The density of YSc2AlN4 (I4/mmm) as a function of strain along [001] under uniaxial stress, with a search for a target value

I look for the strain along [001] under uniaxial stress at which the density of YSc2AlN4 (I4/mmm) comes to 4.698 g/cm³, within 0.006 g/cm³, using PET-MAD-S 1.6 in UPET 0.3.1. Only the settings -3.6, -2.4, -1.2 and 0 % can be calculated here.

I start at -3.6 %, which gives 4.768 g/cm³.

So far the result is too high, and stretching a crystal usually lowers its density. I therefore tried -1.2 % next and got 4.715 g/cm³.

A linear estimate gives about -0.4 %. The nearest setting to that is 0 %, where the result is 4.686 g/cm³.

I could not find a setting within the tolerance. -1.2 % and 0 % are adjacent settings whose results bracket 4.698 g/cm³, yet both miss it. 0 % comes closest, at 4.686 g/cm³. Interpolating linearly between them puts the target at about -0.5 %.